## Au (fcc): pressure against uniaxial strain along z

For Au (fcc), the pressure depends on the uniaxial strain along z. Using r2SCAN in the unnamed code, we search for the uniaxial strain along z that gives -1.4 GPa, within 0.2 GPa. Consider only +0.5, +1, +1.5, +2, +2.5 and +3 %, since runs at any other setting are not possible here.

A first calculation at +3 % gives -4.1 GPa. The current result is too low. It is known that stretching a crystal lowers the pressure in it. The search therefore moves to +2 %, which gives -2.8 GPa. A linear estimate based on the last two runs gives about +0.92 %. At +1 %, the nearest available setting, the result is -1.5 GPa. The tolerance is satisfied, and the search is complete.